# A target density of states near the Fermi level among crystals of space group I4/m that contain selenium

Which of 10 crystals of space group I4/m that contain selenium has a density of states near the Fermi level of 0.73 states/eV per atom, within 0.01 states/eV per atom? The density of states near the Fermi level is calculated for one candidate at a time with PBEsol in VASP 6.6.1. Earlier calculations give the mean nearest-neighbour distance of each candidate:

| candidate | mean nearest-neighbour distance (Å) |
|---|---|
| Zr5Se4 | 2.7549 |
| Cu4TeSe5 | 2.5267 |
| Ba2CuTeSe6 | 2.6921 |
| Ba2CuMoSe6 | 2.6376 |
| Ti5Se4 | 2.5828 |
| BaFe2Se4 | 2.3990 |
| CuWPb2Se6 | 2.5815 |
| Hf5Se4 | 2.7325 |
| Ag4TeSe5 | 2.7155 |
| Nb5Se4 | 2.6155 |

In earlier results on crystals of space group I4/m that contain selenium, the density of states near the Fermi level was mostly lower for those with a larger mean nearest-neighbour distance. This trend guides the choice.

The first calculation, for Nb5Se4, gives a density of states near the Fermi level of 0.53 states/eV per atom.

The last result is below the target, so Cu4TeSe5 follows, whose mean nearest-neighbour distance of 2.5267 Å is smaller. It yields 0.49 states/eV per atom.

Cu4TeSe5 goes against the rule of thumb, since its result lies further from the target. The mean nearest-neighbour distance alone does not decide the outcome. To raise the value, the next choice has a smaller mean nearest-neighbour distance: BaFe2Se4, with 2.3990 Å, giving 0.74 states/eV per atom.

That matches the target of 0.73 states/eV per atom, and the search among the crystals stops here.